Let's search 13 crystals that contain niobium for one whose bulk modulus comes to 297 GPa, within 8 GPa, calculating one candidate at a time with PET-OMat-S in UPET. We can write down the mean nearest-neighbour distance for each candidate, since earlier calculations already give it:

```
candidate,mean nearest-neighbour distance (Å)
Ta2Nb2V2C5N (Pm),2.10
TiTaNbCo9 (P4mm),2.54
ScNbPb4 (I422),3.04
NbMnAs2 (P-3m1),2.53
Nb3Al8 (C2/m),2.73
Ta2NbV3N6 (P-6),2.00
Ta3Nb3P5C (R32),2.32
Ti2Nb2VN5 (I4mm),2.12
TaNbP8 (P4/mmm),2.32
Ti2TaNbSi4 (Pmmm),2.58
TiNbVN3 (P-6m2),2.14
NbNiWSi6 (I4mm),2.46
Na2TaNbN4 (C2/m),2.22
```

So for crystals that contain niobium, earlier results say the mean nearest-neighbour distance and the bulk modulus mostly move in opposite directions. A larger mean nearest-neighbour distance tends to mean a lower bulk modulus, and we pick on that basis. The first candidate is Ta3Nb3P5C, and it gives 145 GPa. Below the target. Next is Ta2NbV3N6, whose mean nearest-neighbour distance is smaller at 2.00 Å, giving 297 GPa. So this is the crystal we were looking for.